# Selection of a crystal by mean nearest-neighbour distance from crystals of space group P2_1/m that contain oxygen

Among 14 crystals of space group P2_1/m that contain oxygen, one with a mean nearest-neighbour distance of 1.6988 Å, within 0.0200 Å, is sought. The mean nearest-neighbour distance is calculated for one candidate after another with r2SCAN in the unnamed plane-wave code. The mean atomic mass of each candidate is already known and is listed below.

| candidate | mean atomic mass (u) |
|---|---|
| BeAlGaO4 | 24.24 |
| GeSO3 | 30.54 |
| PbSO3 | 57.45 |
| InAg2AuO2 | 93.25 |
| Mg2CdO3 | 34.84 |
| TaNbO5 | 50.55 |
| KClO3 | 24.51 |
| PbSeO3 | 66.83 |
| BeGa2O4 | 30.35 |
| TiSnO3 | 42.91 |
| Y2Si2O7 | 31.45 |
| Zr2N2O | 45.29 |
| ZnPbO2 | 76.14 |
| CdSO3 | 38.49 |

Among crystals of space group P2_1/m that contain oxygen, a larger mean nearest-neighbour distance is mostly seen where the mean atomic mass is higher, according to earlier results. This guides the selection. The search starts with PbSO3, giving 1.7434 Å. The result exceeds the target, and a candidate with a lower mean atomic mass is therefore chosen, namely TaNbO5 (50.55 u). It yields 1.8742 Å. Against the rule of thumb, the result for TaNbO5 lies further from the target, so other factors besides the mean atomic mass must play a role. The search continues. As the value is too high, BeGa2O4 is calculated next, its mean atomic mass being lower at 30.35 u. The result is 1.7312 Å. A straight line through the last two results places the target at a mean atomic mass of about 25.77 u. Of the remaining candidates, KClO3 comes nearest (24.51 u) and gives 1.7523 Å. The result for KClO3 moved away from the target, against the rule of thumb, so the mean atomic mass is not all that counts. The search is continued. As the value is too high, BeAlGaO4 is calculated next, its mean atomic mass being lower at 24.24 u. The result is 1.7121 Å. The target value of 1.6988 Å is reached with this crystal, after five runs in total.